Which of 11 crystals of space group I-42d has a minimum optical phonon frequency of 63.00 cm⁻¹, to within 4.00 cm⁻¹? I answer it with PBE in VASP 6.6.1, one candidate after another. From earlier calculations, the candidates have the following values of mean nearest-neighbour distance.

| candidate | mean nearest-neighbour distance (Å) |
|---|---|
| Si2PbN4 | 1.81 |
| SiO2 | 1.63 |
| MgSiP2 | 2.34 |
| GaAgSe2 | 2.51 |
| GaCuSe2 | 2.44 |
| MgSnAs2 | 2.65 |
| BeSiAs2 | 2.30 |
| AlAgTe2 | 2.70 |
| MgSnP2 | 2.55 |
| InAgS2 | 2.52 |
| AlCuS2 | 2.29 |

I let earlier results for crystals of space group I-42d guide the choice. In those, the minimum optical phonon frequency is mostly lower where the mean nearest-neighbour distance is larger. For MgSnP2, the first candidate, the minimum optical phonon frequency comes out at 84.93 cm⁻¹. The value is too high. Next is AlAgTe2, with a larger mean nearest-neighbour distance of 2.70 Å, and it gives 31.31 cm⁻¹. From the last two results, a straight line gives about 2.61 Å for the mean nearest-neighbour distance. I take MgSnAs2 (2.65 Å), the nearest candidate left, and get 61.02 cm⁻¹. That is within the tolerance, so this is the crystal the search was for.